The question here is at which pressure the mean nearest-neighbour distance of Al12NiAgRh2 (I4/mmm) reaches 2.6438 Å, within 0.0020 Å, and we answer it with PBEsol calculations in the unnamed plane-wave code. The settings open to us are 0, 2, 4, 6 and 8 GPa, and no runs are possible in between.

The first run, at 8 GPa, gives 2.6239 Å. Our current value is too low. Physics points the way here: pressure usually brings the atoms closer together. Following that, we moved to 6 GPa and obtained 2.6336 Å. Drawing a straight line through the last two results puts the target near 3.9 GPa, so we run at 4 GPa, the closest setting available, and get 2.6437 Å. The result is within the tolerance, which completes the search after three runs.